We want to find the pressure that brings the minimum direct gap of PbSe (rock salt) to 0.28 eV, within 0.01 eV. The minimum direct gap is calculated with PBE, using GPAW. Calculations can be run only at the following settings: 0, 0.5, 1 and 1.5 GPa.

The first run, at 1 GPa, gives 0.31 eV. The value is above the target. With only one run it is not yet clear which direction lowers it, so the next run is at 0 GPa, which gives 0.38 eV.

A straight line through the last two runs reaches the target at about 1.43 GPa. The nearest available setting is 1.5 GPa, which gives 0.28 eV. That result is close enough to 0.28 eV, and the search stops.